The task is to find which of 12 crystals of space group R-3c has an elastic constant C44 of 105 GPa, within 3 GPa. The elastic constant C44 is calculated for one candidate at a time with MACE-MPA-0 in MACE. The candidates and their formation energy, known from earlier calculations, are as follows.

```
candidate,formation energy (eV/atom)
AlGaSe3,-0.54
ScInO3,-2.57
ZnCS3,0.02
GaBO3,-2.28
Sr3CaPtO6,-2.46
Cs6I4O,-1.54
TaCuO3,-2.14
LaAlO3,-3.47
CdGeO3,-1.48
Cu5W,0.32
TaCu5,0.16
ScTiO3,-3.16
```

Earlier results for crystals of space group R-3c show that those with a higher formation energy mostly have a lower elastic constant C44. This guides the choice of candidates.

The first calculation, for Cs6I4O, gives 4 GPa. Since the value falls short of the target, the search moves to a lower formation energy and takes LaAlO3 (-3.47 eV/atom). Its result is 103 GPa. This meets the target: LaAlO3 gives 103 GPa, after two runs.